Calculations with PET-MAD-S 1.6 in UPET are made for one candidate after another, to find which of 13 crystals of three elements has a maximum zone-centre phonon frequency without LO shift of 568 cm⁻¹ within 30 cm⁻¹.

From earlier calculations, the candidates have the following values of volume per atom.

| candidate | structure | volume per atom (Å³) |
|---|---|---|
| Al5Sb2As3 | Imm2 | 25.417 |
| Ti2Al3C4 | P6_3/mmc | 10.781 |
| Al2GaBi3 | P3m1 | 32.305 |
| InH2F | P4/mmm | 15.030 |
| LaY4N5 | R-3m | 15.399 |
| TiTaAl2 | P4/mmm | 16.319 |
| Ta2W2Mo | I4mm | 16.627 |
| Al4AsP3 | P-4m2 | 21.102 |
| TiMo3N4 | P-6m2 | 9.934 |
| ScBSe3 | R-3c | 22.485 |
| Mg2TlCd | F-43m | 23.511 |
| MgZnI4 | I4_1/amd | 34.068 |
| Cr3MoO12 | P4mm | 13.907 |

Within crystals of three elements, earlier data show that crystals with a larger volume per atom mostly have a lower maximum zone-centre phonon frequency without LO shift. This is used to direct the search.

The first candidate is Ti2Al3C4, whose maximum zone-centre phonon frequency without LO shift comes out as 903 cm⁻¹.

The value lies above the target. The next candidate has a larger volume per atom: Ta2W2Mo, at 16.627 Å³, which gives 213 cm⁻¹.

By a linear estimate from the last two results, the target corresponds to a volume per atom of about 13.619 Å³. The nearest remaining candidate is Cr3MoO12, at 13.907 Å³. It gives 1034 cm⁻¹.

Drawing a straight line through the two latest results gives a volume per atom of about 15.451 Å³. LaY4N5, with 15.399 Å³, is closest among those left and yields 549 cm⁻¹.

This crystal fulfils the requirement. No further candidates are examined.